Search among crystals that contain aluminium for a set elastic constant C11

This memo tracks a search over 11 crystals that contain aluminium. Target elastic constant C11: 102.0 GPa, within 10.0 GPa. Runs use PBEsol in GPAW 26.7.0, one crystal at a time.

Mean nearest-neighbour distance for each candidate, known from earlier calculations:

| candidate | structure | mean nearest-neighbour distance (Å) |
|---|---|---|
| AlNiCu | I4mm | 2.457 |
| ScAl2InO6 | P-3m1 | 1.929 |
| ScAl2InO6 | R3 | 1.928 |
| Al2InSbAs2 | I-4m2 | 2.541 |
| Al2GaSb3 | I-4m2 | 2.657 |
| Al2SbAs | P-4m2 | 2.533 |
| SrAlGaSe4 | P4/nbm | 2.528 |
| Mg2AlAgSe4 | I-42m | 2.470 |
| MgAl2Se4 | spinel | 2.548 |
| AlNiRu | P3m1 | 2.505 |
| Al5InN6 | P4/mmm | 2.002 |

The choice follows a trend seen in earlier results. For crystals that contain aluminium, those with a larger mean nearest-neighbour distance mostly have a lower elastic constant C11.

The first run is on ScAl2InO6 (R3). It gives 364.2 GPa. Too high. Next is a crystal with a larger mean nearest-neighbour distance: AlNiCu, at 2.457 Å. It gives 179.6 GPa. Too high, so we look for a larger mean nearest-neighbour distance. MgAl2Se4 has 2.548 Å. It gives 85.9 GPa. A straight line through the last two results puts the target at a mean nearest-neighbour distance of about 2.532 Å. Of those left, Al2SbAs comes nearest (2.533 Å). It gives 113.5 GPa. Above target. Next candidate: Al2InSbAs2, whose mean nearest-neighbour distance is larger at 2.541 Å. Result: 108.9 GPa. This is the crystal that was looked for. The search ends after five runs.